The aim is to find, among 13 crystals that contain zinc, one with an effective electron mass of 0.23 mₑ, within 0.01 mₑ. We calculate the effective electron mass for one candidate at a time with PBE in GPAW. The crystal structures were relaxed with r2SCAN before these calculations.

From earlier calculations, the candidates have the following values of band gap:

| candidate | structure | band gap (eV) |
|---|---|---|
| Zn3Al2S6 | R3 | 2.57 |
| Na3LiZn2S4 | Imm2 | 1.54 |
| ZnPb2Te2Se | P3m1 | 0.46 |
| Zn2Cd3HgTe6 | Cm | 0.43 |
| ZnCd9Hg2S12 | Cm | 0.89 |
| Mg2ZnCd3Te6 | C222 | 1.25 |
| MgZn2CdO4 | Pm | 0.83 |
| ZnSnO3 | R3c | 1.38 |
| Mg3Zn5Te8 | Pm | 1.51 |
| HfZnO3 | R3c | 3.63 |
| Sc3Zn2InO8 | R-3m | 2.95 |
| Zn2CdSnTe2Se2 | Cmm2 | 0.44 |
| Zn2Cd3HgSe6 | Cm | 0.37 |

For crystals that contain zinc, earlier results point to a rule: a larger band gap usually means a larger effective electron mass. That guides the choice of candidates.

Starting with Mg3Zn5Te8, we get 0.12 mₑ. Since that is too low, we pick Sc3Zn2InO8, whose band gap is larger at 2.95 eV. Its result is 0.35 mₑ. From the last two results, a straight line suggests a band gap of roughly 2.20 eV. We try Zn3Al2S6 (2.57 eV), the nearest remaining, and get 0.23 mₑ. So this is the crystal we were looking for.